Which biaxial strain in the (001) plane gives TiPtSi (Pnma) a volume per atom of 14.093 Å³? The tolerance is 0.040 Å³. Runs with PET-MAD-S 1.6 in UPET settle this. The permitted settings are -4.5, -3, -1.5 and 0 %. Runs at other settings are not possible.

At 0 % the result is 14.800 Å³. The value so far is too high. It is known that stretching a crystal usually gives it more volume. The next setting is chosen on the side this points to. That setting is −3 %. It gives 14.296 Å³. Drawing a straight line through the last two results gives about −4.2 %. The closest setting available is −4.5 %. It yields 14.074 Å³. This value counts as a match for the target of 14.093 Å³. The search ends here.